Among 10 crystals of space group P-3m1 that contain iodine, we look for one with a formation energy of −1.19 eV/atom, within 0.01 eV/atom. The formation energy is calculated for one candidate at a time with r2SCAN in VASP 6.6.1.

Earlier calculations already provide the volume per atom of each candidate, as listed below.

```
candidate   volume per atom (Å³)
CsRbI2                     54.77
Cs3Sn2PbI9                 49.07
Rb2AgI3                    41.54
Cs3As2I9                   43.69
Na2AgI3                    31.81
Sc3C2I                     17.13
KAgI2                      35.51
Cs3SnPb2I9                 49.98
Cs3Sb2I9                   47.35
K2AgI3                     38.23
```

In earlier results for crystals of space group P-3m1 that contain iodine, the volume per atom and the formation energy have mostly moved in opposite directions, so that a larger volume per atom meant a lower formation energy. The search follows this trend. The calculation for CsRbI2, the first candidate, gives −1.85 eV/atom. Since the value falls short, the search moves to Na2AgI3, whose volume per atom of 31.81 Å³ is smaller. It gives −1.19 eV/atom. The target of −1.19 eV/atom has now been reached closely enough, and this crystal ends the search after two runs.